For Al2B3As5 (C2), the thickness of a film with (100) faces that gives a band gap of 0.893 eV, within 0.020 eV, is sought with PBE calculations in GPAW. Runs can be made at 4.1, 8.2, 12.4 and 16.5 Å and at no other settings.

A first calculation at 8.2 Å yields 0.759 eV. The value falls short of the target, and the right direction is not yet clear. At 16.5 Å, the result is 0.946 eV.

One side of the target is at 8.2 Å, the other at 16.5 Å. The run at 12.4 Å, between them, gives 0.889 eV. The result lies within tolerance, and the search is complete after three runs.